Selecting a crystal from sheets that contain selenium by its electron affinity

The task is to find, among 12 sheets that contain selenium, one with an electron affinity of 5.53 eV to within 0.03 eV. I run LDA in CP2K 2026.2 for one candidate after another. I took the structures from an earlier relaxation with PBE+D3(BJ).

From earlier calculations I already have the band gap for every candidate:

<table>
<tr><th>candidate</th><th>form</th><th>band gap (eV)</th></tr>
<tr><td>MoSe2</td><td>3 layers</td><td>0.90</td></tr>
<tr><td>Ga3SeS2</td><td>2 layers</td><td>1.50</td></tr>
<tr><td>Mo2SeS3</td><td>2 layers</td><td>1.15</td></tr>
<tr><td>In3TeSeS</td><td>2 layers</td><td>0.83</td></tr>
<tr><td>Sb2Se3</td><td>2 layers</td><td>0.66</td></tr>
<tr><td>GaSbTeSe2</td><td>2 layers</td><td>0.24</td></tr>
<tr><td>As2Se3</td><td>4 layers</td><td>0.59</td></tr>
<tr><td>ZrSe2</td><td>4 layers</td><td>0.15</td></tr>
<tr><td>Sc4Te3Se3</td><td>single layer</td><td>0.49</td></tr>
<tr><td>BiSbTe2Se</td><td>3 layers</td><td>0.31</td></tr>
<tr><td>ZnCd3Se4</td><td>3 layers</td><td>1.00</td></tr>
<tr><td>GaSe</td><td>3 layers</td><td>1.07</td></tr>
</table>

In earlier results for sheets that contain selenium, the electron affinity mostly went down when the band gap went up. This guides the search.

For Mo2SeS3, the first candidate, the electron affinity comes out as 4.55 eV. The result is below the target. Next is GaSbTeSe2, with a smaller band gap of 0.24 eV, which gives 4.87 eV. Since this falls short, the next candidate should have a smaller band gap. I choose ZrSe2, at 0.15 eV, and get 5.53 eV. With this crystal the search is complete after three runs.